# Searching over pressure for a target mean nearest-neighbour distance in TaNbVN3 (P3m1)

I looked for the pressure at which TaNbVN3 (P3m1) has a mean nearest-neighbour distance of 2.138 Å, allowing 0.001 Å either way, and used r2SCAN in VASP for every run. The available settings are 0, 3, 6 and 12 GPa. No runs are possible between or beyond these values.

At 6 GPa, the first run gave 2.126 Å.

At this point the result was too low. It is known that pressure usually brings the atoms closer together, and that told me which side to search on. The next setting was 3 GPa, with a result of 2.132 Å.

Drawing a straight line through the last two results, I expected the target near 0.0 GPa. The closest setting I could use was 0 GPa, which gave 2.138 Å.

Since this lies within the tolerance, no further runs were needed. The search took three runs in total.